### Maximum zone-centre phonon frequency without LO shift of Rh2O3 (R-3c) as a function of biaxial strain in the (0001) plane

At which biaxial strain in the (0001) plane does the maximum zone-centre phonon frequency without LO shift of Rh2O3 (R-3c) reach 616.3 cm⁻¹, within 1.0 cm⁻¹? r2SCAN+D3(BJ) calculations in the unnamed plane-wave code are used to find out. Calculations are available only at 0, +1, +2 and +3 %.

The first run, at +3 %, gives 607.4 cm⁻¹. Since the first run, at the extreme setting, came out too low, the search can only move in one direction. +1 % comes next and gives 625.0 cm⁻¹.

By a linear estimate, the target lies at about +2.0 %. The next run uses +2 %, the nearest available, and gives 616.0 cm⁻¹. The tolerance is met, and the search concludes.